**A screen of crystals of two elements by maximum zone-centre phonon frequency without LO shift**

Among 11 crystals of two elements, the search looks for one with a maximum zone-centre phonon frequency without LO shift of 3126.26 cm⁻¹ (within 40.00 cm⁻¹). Each candidate is calculated separately with rVV10 in the unnamed code. The following table shows the mean atomic mass of all candidates, known in advance.

| candidate | structure | mean atomic mass (u) |
|---|---|---|
| GaP | P6_3/mmc | 50.35 |
| H4C5 | P2_1/c | 7.12 |
| SnSe | Cmcm | 98.84 |
| CoCl2 | CdI2 type | 43.28 |
| B3As | Cm | 26.84 |
| Sc2Se3 | Pnma | 65.37 |
| PbSe | P4/nmm | 143.09 |
| HfS2 | Fd-3m | 80.87 |
| HgSe | P3_221 | 139.78 |
| TiO2 | R3m | 26.62 |
| MnCl2 | R-3m | 41.95 |

Within crystals of two elements, previous results show an opposite trend between the two properties: as the mean atomic mass increases, the maximum zone-centre phonon frequency without LO shift mostly decreases. The next candidate is chosen with this in mind. HfS2 is calculated first, with a result of 324.21 cm⁻¹. Too low, so the next choice is TiO2, whose mean atomic mass is lower (26.62 u). The result is 719.57 cm⁻¹. The last result is too low, so a crystal with a lower mean atomic mass is next: H4C5, whose mean atomic mass is 7.12 u. It gives 3108.50 cm⁻¹. The target is met by H4C5, with a result of 3108.50 cm⁻¹. This took three runs.